I ran PBEsol in the unnamed plane-wave code to find the pressure at which Nb (bcc) reaches a density of states near the Fermi level of 1.432 states/eV per atom. The tolerance was 0.007 states/eV per atom. At the moment the only settings I can compute are 0, 5, 10, 15 and 20 GPa.

I started at 0 GPa. That gives 1.473 states/eV per atom. Since the first run already used a setting at the end of the range, there was nowhere to go but back. Its value had been too high. I moved to 5 GPa. That run gives 1.428 states/eV per atom. That is within the tolerance, so the search stops here.